Determination of the share of In replaced by Zn that gives MgIn (Amm2) a prescribed density of states near the Fermi level

The density of states near the Fermi level of MgIn (Amm2) depends on the share of In replaced by Zn. The setting at which it reaches 0.368 states/eV per atom, within 0.007 states/eV per atom, is located here by calculations with PBE in VASP. The available settings are restricted to 0, 33.3, 50, 83.3 and 100 %, and no intermediate values can be computed.

The first run, at 0 %, gives 0.456 states/eV per atom. The next run uses 33.3 % and gives 0.394 states/eV per atom. It was chosen because the first run, at a setting at one end of the range, had given a value that was too high, which left only settings on one side. According to a straight line through the last two points, the target lies at about 47 %. Of the available settings, 50 % is nearest. It yields 0.367 states/eV per atom. This value lies within the tolerance, so no further runs are needed.

All runs discussed in this entry are summarised in the table below, in chronological order.

\begin{tabular}{lr}
\hline
share replaced (\%) & DOS within 0.4 eV of the Fermi level (states/eV per atom) \\
\hline
0 & 0.456 \\
33.3 & 0.394 \\
50 & 0.367 \\
\hline
\end{tabular}